Among 10 crystals of space group C2, one with a band gap of 5.376 eV (tolerance 0.200 eV) is sought. Each candidate is calculated separately, HSEsol in VASP. The calculations used structures previously relaxed with PBE. Candidates with their known mean atomic mass:

| candidate | mean atomic mass (u) |
|---|---|
| NaLiTaNbO6 | 39.98 |
| Au2AsPO8 | 52.32 |
| Al3As2PO12 | 25.21 |
| TiSiO4 | 23.32 |
| Al5In3As2P6 | 50.94 |
| Au2SbAsO8 | 59.88 |
| W2MoSi3Ge3 | 85.09 |
| ZnCu4HgSi2Se8 | 75.51 |
| CsCrP2Te7 | 103.64 |
| CsCrP2Se7 | 72.70 |

In earlier results for crystals of space group C2, mean atomic mass and band gap mostly move in opposite directions: a higher mean atomic mass goes with a smaller band gap. The next candidate is chosen on that basis.

Au2SbAsO8 is calculated first and gives 3.391 eV. Below target. Next is NaLiTaNbO6, with a lower mean atomic mass of 39.98 u: 5.354 eV. The result is close enough to 5.376 eV, and the search ends with this crystal.